The aim was to identify, among 15 crystals that contain tellurium, a crystal whose effective hole mass is 2.19 mₑ to within 0.02 mₑ, with each candidate calculated in turn by LDA in the unnamed plane-wave code.

From earlier calculations, the minimum direct gap is available for all candidates. These values are listed below.

\begin{tabular}{lrr}
\hline
candidate & structure & minimum direct gap (eV) \\
\hline
Be2Cd2HgTe5 & R3m & 0.496 \\
Mg3Pb5Te6Se2 & Cm & 0.682 \\
Mg6TeSe3S2 & P3m1 & 1.414 \\
YBiTeO2 & I4mm & 1.536 \\
Mg3Zn5Te6Se2 & R3m & 0.750 \\
Mg2CdHg2Te3S2 & Cm & 0.351 \\
Zn3BeCd4Te8 & Pm & 0.937 \\
Zn5CdTe6 & C222 & 0.432 \\
LaBiTe2O & P4/nmm & 0.733 \\
ZnCd2Te2Se & Imm2 & 0.507 \\
Zn6TeSe3S2 & P3m1 & 0.301 \\
Mg8Te2Se3S3 & P3m1 & 1.311 \\
TeSO6 & R-3 & 1.693 \\
Mg3Cd5Te6Se2 & R3m & 0.528 \\
Mg5CdTe6 & C2 & 1.141 \\
\hline
\end{tabular}

In earlier results for crystals that contain tellurium, crystals with a larger minimum direct gap mostly had a larger effective hole mass as well, which guides the selection here.

1. The search starts with Mg5CdTe6, which yields an effective hole mass of 0.47 mₑ.
2. The value lies below the target, and the next candidate, TeSO6, has a larger minimum direct gap of 1.693 eV. It yields 2.20 mₑ.

This matches the target of 2.19 mₑ within the tolerance, so this crystal is the one in question.